Searching crystals of two elements for a chosen minimum direct gap

We look for a minimum direct gap of 2.52 eV, within 0.10 eV, among 9 crystals of two elements. Each candidate is calculated separately. The method is HSE06, the program VASP. The table shows the mean nearest-neighbour distance for each candidate. These values come from earlier calculations.

| candidate | mean nearest-neighbour distance (Å) |
|---|---|
| Cu2O (Pn-3m) | 1.858 |
| Al2Ru (Fddd) | 2.559 |
| ZrO2 (P2_1/c) | 2.083 |
| Au2S (Pn-3m) | 2.297 |
| SnS (Cmcm) | 2.560 |
| ZnS (P4_2/mnm) | 2.320 |
| GaN (rock salt) | 2.108 |
| SiO2 (P4_12_12) | 1.609 |
| Ag3P (ReO3 type) | 2.406 |

The mean nearest-neighbour distance helps us here. In earlier results for crystals of two elements, crystals with a larger mean nearest-neighbour distance mostly had a smaller minimum direct gap. We begin with Al2Ru and obtain 1.75 eV. This is too low. So we pick a crystal with a smaller mean nearest-neighbour distance: Ag3P, with 2.406 Å. It gives 2.00 eV. The straight line through the last two results reaches the target at a mean nearest-neighbour distance of about 2.088 Å, and ZrO2 (2.083 Å) is closest among those left. It gives 5.36 eV. Linear estimate puts the mean nearest-neighbour distance at about 2.356 Å, so ZnS (2.320 Å) is next. It gives 3.44 eV. No crystal was found. The wanted mean nearest-neighbour distance lies between 2.320 Å and 2.406 Å, judging by the results and the rule that guided the search. The untried candidates all fall outside this range. The closest was Ag3P, with 2.00 eV.